This brief looks for the biaxial strain in the (100) plane at which HfMn3Fe3SiGe5 (P2) has a maximum atomic spin moment of 1.927 μB, to within 0.008 μB. The calculations use PBEsol and are run with VASP. For reference, the available settings are -1.6, -0.8, 0, +0.8 and +1.6 %, and no others.

A first run is made at 0 %. The result is 1.837 μB. This is too low. One run does not show which way to go, so a second run is made at +0.8 %. It gives 1.880 μB. The last two points define a straight line that meets the target at about +1.67 %. At +1.6 %, the closest available setting, the value is 1.927 μB. This falls within the tolerance, so the search is complete.

For reference, the runs above are collected below in the order they were made.

```
strain (%)  max. spin moment of an atom (μB)
0                                      1.837
0.8                                    1.880
1.6                                    1.927
```